We look for a bulk modulus of 140 GPa, within 5 GPa, among 14 crystals of space group P4/nmm. Each candidate gets its own PBEsol calculation in VASP.

Below are the candidates with their mean nearest-neighbour distance, taken from earlier calculations.

```
candidate  mean nearest-neighbour distance (Å)
TiVSi                                    2.456
ZrSiS                                    2.587
KMnBi                                    3.034
SrAgTeF                                  2.682
KLiS                                     2.727
LaAuSb2                                  3.009
LaCuSb2                                  2.899
CsMgBi                                   3.278
BaMgGa                                   3.071
PbClF                                    2.701
RbCdP                                    2.945
LaAgSb2                                  3.004
NaMgAs                                   2.775
HfGeS                                    2.624
```

Earlier results for crystals of space group P4/nmm show that a larger mean nearest-neighbour distance mostly goes with a lower bulk modulus. This guides the choice among these candidates. The search begins with RbCdP. The result is 29 GPa. The result is below the target, so we pick a crystal with a smaller mean nearest-neighbour distance. This is TiVSi, with 2.456 Å. It yields 161 GPa. A straight line through the two latest results hits the target at a mean nearest-neighbour distance of roughly 2.534 Å. The best match left is ZrSiS with 2.587 Å. Its value is 141 GPa. This crystal meets the target. No further candidates are needed.